### How to pick, from crystals that contain platinum, a crystal with a chosen bulk modulus

Which of 13 crystals that contain platinum has a bulk modulus of 122.59 GPa, within 7.00 GPa? We calculate the bulk modulus with PBEsol in the unnamed plane-wave code, one candidate at a time.

From earlier calculations, we already know the formation energy of each candidate. They are listed here.

```
candidate    structure  formation energy (eV/atom)
TiPtRuSi2        I-4m2                     −0.6706
Al5Ni2PtRu2     P4/mmm                     −0.7217
ThPt2Ge2        P4/nmm                     −0.9604
Pt4W              I4/m                     −0.2926
Pt4Si3Ge            Pm                     −0.6739
Y3ScPt4Bi4       P-43m                     −1.0258
V2Zn5Pt           C222                     −0.0518
MnPtGe        P6_3/mmc                     −0.2711
NiCu2Pt         I4/mmm                     −0.0550
CoPtF6             R-3                     −1.4994
Ni3PtW              Cm                     −0.2031
Sc4PdPt3Sb4      P-43m                     −1.1585
Ti4Pd3PtGe4      P-43m                     −0.7237
```

Among crystals that contain platinum, earlier results show that the bulk modulus is mostly higher when the formation energy is higher. This guides our choice of candidate. The first candidate is MnPtGe, and its bulk modulus comes out as 151.57 GPa. We are above the target, so we go to Pt4W, whose formation energy of −0.2926 eV/atom is lower. This gives 308.28 GPa. This is a reminder that a rule of thumb can fail: Pt4W took us further from the target. The formation energy is not the only factor, so we keep searching. To bring the value down toward the target, we try CoPtF6, with a lower formation energy of −1.4994 eV/atom. The result is 39.13 GPa. From a linear estimate through the last two points, the target lay near a formation energy of −1.1252 eV/atom. The nearest candidate left was Sc4PdPt3Sb4, with −1.1585 eV/atom. Its result was 121.32 GPa. We are now close enough to the target of 122.59 GPa, and this crystal is the one we wanted.